Which of 12 crystals that contain gadolinium has a formation energy of −2.35 eV/atom, to within 0.10 eV/atom? Each candidate is calculated in turn with MACE-MPA-0 in MACE.

The volume per atom of each candidate, known from earlier calculations, is listed below.

```json
[
  {"candidate": "GdAs", "structure": "NiAs type", "volume per atom (Å³)": 26.473},
  {"candidate": "GdAlHg", "structure": "P6_3/mmc", "volume per atom (Å³)": 23.080},
  {"candidate": "GdGa2InO6", "structure": "Cm", "volume per atom (Å³)": 12.998},
  {"candidate": "GdYCuO4", "structure": "Cmcm", "volume per atom (Å³)": 12.881},
  {"candidate": "Gd4BiSbO4", "structure": "P4/mmm", "volume per atom (Å³)": 20.775},
  {"candidate": "Gd4BiSbO4", "structure": "Pmmn", "volume per atom (Å³)": 20.718},
  {"candidate": "EuGd2O3", "structure": "Imm2", "volume per atom (Å³)": 19.845},
  {"candidate": "GdMn2Sb2", "structure": "P-3m1", "volume per atom (Å³)": 24.464},
  {"candidate": "GdYN2", "structure": "P4/mmm", "volume per atom (Å³)": 15.199},
  {"candidate": "GdAg3Si2", "structure": "P6/mmm", "volume per atom (Å³)": 19.364},
  {"candidate": "GdScO3", "structure": "P3m1", "volume per atom (Å³)": 12.975},
  {"candidate": "LaGdCuO4", "structure": "Cmcm", "volume per atom (Å³)": 13.825}
]
```

Among crystals that contain gadolinium, a larger volume per atom has mostly gone with a higher formation energy in earlier results. The search uses this to pick the next candidate.

The first candidate is GdYCuO4, with a formation energy of −2.80 eV/atom. Too low, so LaGdCuO4 is chosen next for its larger volume per atom of 13.825 Å³. Its result is −2.78 eV/atom. As the result is too low, the search moves to a larger volume per atom, choosing GdAg3Si2 (19.364 Å³). This gives −0.08 eV/atom. The last two results, joined by a straight line, reach the target at a volume per atom of approximately 14.707 Å³. The next candidate is therefore GdYN2 (15.199 Å³), giving −1.69 eV/atom. The search ended without a match. Going by the results so far and the rule that guided the search, the wanted crystal should have a volume per atom between 13.825 Å³ and 15.199 Å³, but none of the untried candidates falls within that range. The closest result was that of LaGdCuO4, at −2.78 eV/atom.